# Setting the uniaxial stress of BaO2 (I4/mmm) by means of the strain along [110] under uniaxial stress

The question here is at which strain along [110] under uniaxial stress the uniaxial stress of BaO2 (I4/mmm) reaches −2.387 GPa, within 0.200 GPa. I answered it with r2SCAN+D4 calculations in VASP. I could run the calculations only at the following settings: -1.5, -0.75, +0.75 and +1.5 %.

The starting point was +1.5 %, where the value came out as 1.920 GPa. The last result was too high, and because more stretching needs more tensile stress, the following run used −0.75 %. It returned −1.103 GPa. The last two runs, joined by a straight line, point to about −1.71 %. I therefore calculated at −1.5 % and obtained −2.320 GPa. This is within the tolerance, so the search ended there after three runs.